The question is at which pressure the density of Nb5MoB3C3 (P3m1) reaches 7.602 g/cm³, within 0.010 g/cm³. I answered it with PBE calculations in GPAW. For reference, the setup only allows runs at 0, 2.5, 5 and 7.5 GPa.

The first setting tried is 0 GPa, which gives 7.534 g/cm³. As the value is too low and pressure raises the density, the search shifts to 2.5 GPa. That run gave 7.604 g/cm³. Good enough, as it's inside the tolerance, and the search ends there. Interpolated between the runs, the setting for exactly 7.602 g/cm³ is about 2.43 GPa.